**Which of the crystals that contain tantalum comes closest to the target maximum zone-centre phonon frequency without LO shift**

The question for this part of the work was which of 16 crystals that contain tantalum reaches a maximum zone-centre phonon frequency without LO shift of 759.63 cm⁻¹, within 30.00 cm⁻¹. We answered it with PBEsol calculations in the unnamed plane-wave code, one candidate after another.

For each of the candidates, the volume per atom is available from previous calculations, as shown below.

| candidate | volume per atom (Å³) |
|---|---|
| TaAlCuAg (P4mm) | 14.940 |
| TiTaC2 (R-3m) | 10.443 |
| TaNbVC3 (I4mm) | 10.370 |
| TaAlO4 (Pbcn) | 10.021 |
| Ti2TaPd3Ge3 (Amm2) | 15.320 |
| TaN (NiAs type) | 10.436 |
| TaNbAl6 (C2/m) | 15.617 |
| ScTa3O9 (Pnma) | 11.038 |
| Sr2ZrTaO6 (I4/m) | 13.316 |
| TaIrGe (half-Heusler) | 17.657 |
| TiTa2CN2 (P-6m2) | 10.508 |
| TaWSi2Ge2 (Cmmm) | 14.599 |
| TaCrN (P4/nmm) | 10.866 |
| TaNb2W (Heusler) | 16.961 |
| Ta2NbVN4 (Pmm2) | 10.129 |
| TaVS5 (P-1) | 18.283 |

For crystals that contain tantalum, previous results indicate that the maximum zone-centre phonon frequency without LO shift tends to be lower where the volume per atom is larger, and the choice of the next candidate followed this trend. Our starting point was TaWSi2Ge2, for which the calculation gave 371.99 cm⁻¹. Since the value lay below the target, the next candidate was TaAlO4, which has a smaller volume per atom of 10.021 Å³, and its calculation returned 852.02 cm⁻¹. From a linear estimate based on the last two results we expected the target near a volume per atom of 10.902 Å³, so we took TaCrN, the closest remaining candidate at 10.866 Å³, and obtained 591.74 cm⁻¹. A straight line through the last two results puts the target at a volume per atom of about 10.321 Å³. Of the remaining candidates, TaNbVC3 comes nearest with 10.370 Å³, and it gave 750.66 cm⁻¹. That matches the target of 759.63 cm⁻¹, and the search was complete.